The goal: among 10 crystals that contain manganese, find a formation energy of -0.794 eV/atom. Within 0.050 eV/atom is fine. The formation energy comes from PBE, run in Quantum ESPRESSO, candidate by candidate.

Each candidate has a known mean nearest-neighbour distance from earlier calculations. They are listed below.

| candidate | mean nearest-neighbour distance (Å) |
|---|---|
| MnMo (Cmmm) | 2.59 |
| Mn2CdSb (P-6m2) | 2.76 |
| Mn2NiAg (P4/mmm) | 2.61 |
| Mn6CoIrN2 (Fm-3m) | 2.03 |
| MnCo9PdPt (P3m1) | 2.54 |
| MnCo (CsCl type) | 2.47 |
| Mg4MnS5 (P3m1) | 2.45 |
| Rb2MnAuCl6 (P-3m1) | 2.73 |
| Sc2MnSiN4 (P-6m2) | 1.99 |
| CsMn2Bi2 (I4/mmm) | 3.07 |

Here is a useful trend. Among crystals that contain manganese, when the mean nearest-neighbour distance is larger, the formation energy is mostly higher too. Earlier results show this. We follow it.

For MnMo, the formation energy is 0.116 eV/atom. That's our starting point.

Too high. So next we want a smaller mean nearest-neighbour distance. That's Sc2MnSiN4, at 1.99 Å. It gives -0.763 eV/atom.

This crystal fits. The search ends here.